## Matching of a target Debye temperature within a set of crystals that contain magnesium

The task is to identify which of 10 crystals that contain magnesium has a Debye temperature of 196.01 K within 8.00 K. Candidates are calculated one after another with PET-OMat-S, using UPET 0.3.1. For all candidates, the mean atomic mass is available beforehand. The values are listed below.

| candidate | mean atomic mass (u) |
|---|---|
| Mg6SiGeSn (Imm2) | 41 |
| MgAlMo4 (C2/m) | 73 |
| CaMg2 (P6_3/mmc) | 30 |
| SrMg2AsP (P3m1) | 48 |
| Mg3As2 (P-3m1) | 45 |
| LaMg (CsCl type) | 82 |
| Mg6SbAs2P (Fmm2) | 45 |
| MgMn3Te4 (P-43m) | 87 |
| MgWN2 (P6_3/mmc) | 59 |
| Mg2Cd2TeSe3 (C2) | 80 |

Candidates were chosen with reference to earlier results for crystals that contain magnesium, which show that a higher mean atomic mass mostly goes with a lower Debye temperature. The first candidate is MgAlMo4, for which a Debye temperature of 378.78 K is obtained. Since the value is too high, the search moves to a higher mean atomic mass. For MgMn3Te4, with 87 u, 169.30 K is obtained. From a linear estimate, a mean atomic mass of about 85 u is expected to give the target. The calculation is therefore performed for LaMg (82 u), the closest remaining candidate, giving 195.36 K. As this value lies within the tolerance of the target, the search among the crystals was concluded with this candidate.